### Which of the crystals with the zinc-blende structure has the wanted minimum direct gap

I looked for a crystal among 12 crystals with the zinc-blende structure with a minimum direct gap of 10.27 eV within 0.40 eV, calculating one candidate at a time with G0W0@PBE in VASP 6.6.1. The crystal structures had been relaxed with PBEsol before these calculations.

Below is the mean atomic mass of each candidate, which is already known.

| candidate | mean atomic mass (u) |
|---|---|
| MgTe | 75.95 |
| AlP | 28.98 |
| SiSn | 73.40 |
| BAs | 42.87 |
| AgBr | 93.89 |
| MgSe | 51.64 |
| TiC | 29.94 |
| GaP | 50.35 |
| LiBr | 43.42 |
| BeO | 12.51 |
| BN | 12.41 |
| BP | 20.89 |

For crystals with the zinc-blende structure, earlier results show a smaller minimum direct gap mostly in those with a higher mean atomic mass. The search follows this.

First candidate: BP, giving 4.34 eV. That is too low, so the next candidate has a lower mean atomic mass: BN, at 12.41 u. It gives 11.06 eV. The linear estimate from the last two results is a mean atomic mass of about 13.41 u. The closest remaining candidate is BeO, at 12.51 u, giving 10.33 eV. So the answer is BeO: its value of 10.33 eV is close enough to 10.27 eV.